**Density of LaSb2As3 (P-6m2) as a function of biaxial strain in the (10-10) plane**

The biaxial strain in the (10-10) plane at which LaSb2As3 (P-6m2) attains a density of 6.29 g/cm³, within 0.01 g/cm³, is sought through calculations with PBE in VASP. Values exist only at -0.75, 0, +0.75 and +1.5 %, with no intermediate settings.

Initially, at +1.5 %, the value is 6.17 g/cm³.

The result is too low, and because stretching a crystal usually lowers its density, the correction points toward 0 %. The run there gives 6.26 g/cm³.

By a straight line through the two latest runs, the target lies at about -0.50 %, so -0.75 % is next, giving 6.30 g/cm³.

This meets the target within the tolerance and concludes the search.